The aim here is to find at which biaxial strain in the (100) plane the effective electron mass of ScAlN2 (Pna2_1) comes to 1.324 mₑ, within 0.020 mₑ. I answer this with LDA calculations in SIESTA. For the geometries, I used structures relaxed beforehand with a different method, PBEsol. Calculations can be carried out only at the following settings: -2.25, -1.5, -0.75 and 0 %.

The initial calculation at -0.75 % resulted in 1.137 mₑ. With the result below the target and no direction yet known, I tried 0 % next, which gave 1.322 mₑ. This is close enough to 1.324 mₑ to fall within the tolerance, so no further runs were needed.